Tuning the minimum direct gap of SnS2 (I-42d) through the thickness of a film with (110) faces

The minimum direct gap of SnS2 (I-42d) should come to 1.58 eV, within 0.01 eV. Runs with PBEsol in GPAW search for the thickness of a film with (110) faces that gives it. Settings are limited to 7.8, 9.7, 11.7 and 13.6 Å.

A first run at 13.6 Å yields 1.45 eV.

The opening run took the outermost setting and fell short of the target. This leaves a single direction open. Moving to 9.7 Å gives 1.48 eV.

The step helped but was too small, so 7.8 Å is tried next and gives 1.58 eV.

The result is within tolerance, which ends the search after three runs.